We look for the biaxial strain in the (0001) plane that brings the density of Hf2Ti3C5 (R-3m) to 8.41 g/cm³, allowing a deviation of 0.01 g/cm³. The runs are PET-MAD-S 1.6 calculations carried out in UPET. Here the available settings are -1, -0.5, 0, +0.5 and +1 %, and results exist for no others.

Starting at 0 %, the result is 8.35 g/cm³. The result up to now is too low. It is known that stretching a crystal usually lowers its density, so the setting should be changed in that sense, and we therefore try -1 %, obtaining 8.47 g/cm³. On a straight line through the last two points, the target lies at about -0.50 %. The closest setting we can use is -0.5 %, and there the result is 8.41 g/cm³. With this result inside the tolerance, the search is finished.